### ZrHfS4 (single layer): adjusting the biaxial strain in its plane to match a given electron affinity

The task: find the biaxial strain in its plane at which ZrHfS4 (single layer) has an electron affinity of 5.24 eV, give or take 0.01 eV. Each trial is a PBEsol calculation run in Quantum ESPRESSO. The available settings are limited to 0, +0.75, +1.5 and +3 %.

Our first try is at 0 %, and it comes out at 5.30 eV. We began at one end of the range and got a value above the target. The search can only continue in one direction now. Trying +1.5 % gives 5.23 eV. The result falls within the tolerance, so the search is finished after two runs. Interpolated between the calculated points, the exact value of 5.24 eV falls near +1.286 %.